The aim is to identify, among 13 crystals of three elements, a crystal whose elastic constant C11 is 123.5 GPa within 7.0 GPa. Calculations with PBE+D3(BJ) in CP2K 2026.2 are performed on one candidate at a time.

Previous calculations have established the mean nearest-neighbour distance of each candidate, and these values are summarized in the table.

| candidate | mean nearest-neighbour distance (Å) |
|---|---|
| Ga2TeSe (P-3m1) | 2.5172 |
| CsPbBr3 (cubic perovskite) | 3.2117 |
| LiAsO2 (R-3m) | 2.1953 |
| LiSbO2 (R-3m) | 2.3187 |
| GaPO4 (I-4) | 1.6006 |
| GaInSe2 (P6_3mc) | 2.5791 |
| Ga4As3P (P-43m) | 2.4165 |
| ZnHgSe2 (P3m1) | 2.5206 |
| GaIn2N3 (I-4m2) | 2.0825 |
| CsPbI3 (cubic perovskite) | 3.4321 |
| LiAgTe (half-Heusler) | 2.8180 |
| Ga2SbP (P-4m2) | 2.4741 |
| GeSn4C3 (P-43m) | 2.2996 |

Earlier results for crystals of three elements show that those with a larger mean nearest-neighbour distance mostly have a lower elastic constant C11, and this tendency guides the choice of candidates.

For LiAgTe, the first candidate, the elastic constant C11 is found to be 57.0 GPa. Since the value falls short of the target, the search turns to a crystal with a smaller mean nearest-neighbour distance, namely LiSbO2 (2.3187 Å). The result is 148.9 GPa. According to a straight line through the two most recent results, the target corresponds to a mean nearest-neighbour distance of about 2.4567 Å. The candidate closest to this value is Ga2SbP, with 2.4741 Å, and it produces 122.7 GPa. With this value the search is complete, as this crystal meets the requirement.